**Solution sheet: strain along [0001] under uniaxial stress and the volume per atom of TaN (P-62m)**

The target is a volume per atom of 11.191 Å³ for TaN (P-62m), within 0.010 Å³. The setting to vary is the strain along [0001] under uniaxial stress. Each run uses PBEsol in GPAW 26.7.0. We can run the calculation at -1.6, -0.8, 0, +0.8 and +1.6 % only.

At 0 %, the first run gives 11.240 Å³. The result is too high. Recall that stretching a crystal usually gives it more volume. We therefore try -1.6 % and get 11.139 Å³. A linear estimate from the last two runs gives about -0.78 %. The closest setting we can use is -0.8 %. The result is 11.190 Å³. This is within the tolerance of the target value. We stop here after three runs.